### Hf4Se7S (Cm): biaxial strain in the (100) plane required for a target density

The aim is the biaxial strain in the (100) plane that brings the density of Hf4Se7S (Cm) to 7.38 g/cm³, within 0.03 g/cm³. Calculations with PBE+D3(BJ) in GPAW 26.7.0 answer this. Calculations are available only at -2.4, -1.2, 0, +1.2 and +2.4 %.

We start at 0 %, which gives 7.53 g/cm³. The result is too high. It is known that stretching a crystal usually lowers its density, which points to +2.4 %. The run at +2.4 % gives 7.25 g/cm³. A straight line through the last two runs reaches the target at about +1.3 %. The nearest available setting, +1.2 %, gives 7.39 g/cm³. This lies within tolerance, so the search stops after three runs.